Among 12 crystals of space group P-4m2, I searched for one with a basal-plane phonon-limited electron mobility at 300 K of 723.6 cm²/(V s), to within 30.0 cm²/(V s), calculating candidates one by one with r2SCAN in VASP. Mobilities combine HSE06 bands (VASP) with GGA electron–phonon couplings (Quantum ESPRESSO).

For reference, here is the band gap of every candidate from earlier calculations.

```
candidate	band gap (eV)
InBN2	1.12
Be2SeS	2.98
Al2CS	0.80
Ga3BP2N2	0.53
Si7Ge	0.73
Ca2SeS	3.50
Mg2TeSe	2.53
AlAgTe2	1.06
MgGeP2	0.57
MgZnSe2	2.44
MgCdTe2	1.99
MgCdS2	2.63
```

The choice is guided by earlier results for crystals of space group P-4m2, where a larger band gap has mostly come with a lower basal-plane phonon-limited electron mobility at 300 K.

The first candidate is Be2SeS, and its basal-plane phonon-limited electron mobility at 300 K comes out as 525.7 cm²/(V s). That is too low, so I take a crystal with a smaller band gap: MgZnSe2, with 2.44 eV. It gives 441.7 cm²/(V s). Against the rule of thumb, MgZnSe2 takes the value further from the target. So the band gap is not the only factor, and the search continues. To bring the value up I go to a smaller band gap: MgCdTe2 at 1.99 eV gives 558.4 cm²/(V s). Going by a straight line through the last two results, the target lies near a band gap of 1.35 eV. The closest remaining candidate is InBN2, at 1.12 eV, which gives 715.1 cm²/(V s). So this is the one, found after four runs.